The question considered is which pressure brings the lattice parameter a of Co3PtSi2Ge2 (Pm) to 5.2233 Å, with a tolerance of 0.0030 Å. It is answered by LDA calculations in VASP 6.6.1. The search is restricted to the computed settings, namely 0, 3, 6 and 12 GPa.

The run at 0 GPa, the first of the series, gives 5.2504 Å. As pressure usually shortens the lattice parameters, and the value obtained so far was too high, the search continued with 3 GPa. The result was 5.2362 Å. A linear estimate from the last two results places the target near 5.7 GPa. The closest setting, 6 GPa, gives 5.2224 Å. This is within the tolerance, and the search ends here.